Finding the right share of Br replaced by I for a chosen electronic permittivity in BeBr2 (Ibam)

The goal is an electronic permittivity of 2.95 for BeBr2 (Ibam), give or take 0.03. The question is what share of Br replaced by I gets there. We use r2SCAN+D3(BJ) calculations in the unnamed plane-wave code to find out. Runs were possible at a fixed set of settings only. These were 0, 25, 50, 75 and 100 %.

We start at 75 %. The result is 3.41. The result is above the target. We need a second point to learn the direction. At 100 %, we get 3.61. A linear estimate from the last two results points to about 17 %. We run the closest setting, 25 %, and get 3.09. Fitting a straight line to the last two runs gives about 5 %. So the next run is at 0 %. It gives 2.97. That meets the target of 2.95, so the search is over.